Calculations with PBEsol in ABINIT 10.8.3 are used to identify, among 11 crystals of four elements, a crystal with a band gap of 0.59 eV, within 0.10 eV. Candidates are taken one at a time. Structural relaxation preceded these calculations and was performed with PBE.

The mean atomic mass of each candidate is already known and is listed below.

| candidate | mean atomic mass (u) |
|---|---|
| ZnCd2SeS2 (P3m1) | 72 |
| LaNbSi2O8 (I-4m2) | 35 |
| Rb2ScAgBr6 (Fm-3m) | 80 |
| LuAl2GaO6 (R3) | 39 |
| Al2GaInO6 (R3) | 33 |
| Zr4AlInC2 (P-6m2) | 66 |
| SnPbTeS (Pm) | 121 |
| HfTiPb2O6 (P4/mmm) | 74 |
| Cs2Au2IBr5 (Fmm2) | 119 |
| BaZrAg2Te4 (Cmm2) | 119 |
| BaCaZr2O6 (P4/mmm) | 46 |

The choice was guided by a trend found in earlier results for crystals of four elements: where the mean atomic mass is higher, the band gap is mostly smaller. The first calculation, for LaNbSi2O8, yields a band gap of 2.29 eV. To lower the result, a candidate with a higher mean atomic mass is selected: Rb2ScAgBr6 (80 u), giving 2.70 eV. The result for Rb2ScAgBr6 moved away from the target, contrary to the rule of thumb, so the mean atomic mass does not alone determine the outcome. The search continues. To lower the result, a candidate with a higher mean atomic mass is selected: SnPbTeS (121 u), giving 0.40 eV. The value falls short of the target. The next candidate therefore has a lower mean atomic mass: Cs2Au2IBr5, at 119 u, which gives 0.62 eV. This crystal is therefore the one sought.